A wanted band gap for GaBAsP (R3m): finding the right biaxial strain in the (0001) plane

At which biaxial strain in the (0001) plane does the band gap of GaBAsP (R3m) come to 1.17 eV, within 0.02 eV? This is found out here by a series of calculations with DD-RSH-CAM, carried out in VASP 6.6.1. For the relaxation of the crystal structures, which was done before these calculations, HSE06 had been used. Runs are restricted to a fixed set of settings, namely -1.2, 0, +1.2 and +2.4 %.

A value of 1.31 eV is found in the first run, which is made at 0 %. So far the value is too high. One run is not enough to show which way to go, so the calculation is repeated at -1.2 %, giving 1.16 eV. The difference from the target, 1.17 eV, is now within the tolerance, so the search can be ended. When the results of the runs are interpolated, a setting of about -1.12 % is found for exactly 1.17 eV.